## Finding the pressure that gives LuSc2AlO6 (P-6m2) its wanted volume per atom

We ask at which pressure the volume per atom of LuSc2AlO6 (P-6m2) reaches 12.26 Å³, within 0.02 Å³, and answer this with calculations using LAK in VASP. We restrict the runs to 0, 1.5, 3 and 6 GPa, and no intermediate settings are computed.

Starting at 0 GPa, we find 12.30 Å³.

The value so far is too high. Since pressure lowers the volume per atom, the search moves to 1.5 GPa, which gives 12.19 Å³. The target of 12.26 Å³ falls between the results for 0 GPa and 1.5 GPa, and no setting lies between these two. Neither result is within the tolerance. The best available choice is 0 GPa, with 12.30 Å³, while a straight line between the two results reaches the target at about 0.5 GPa.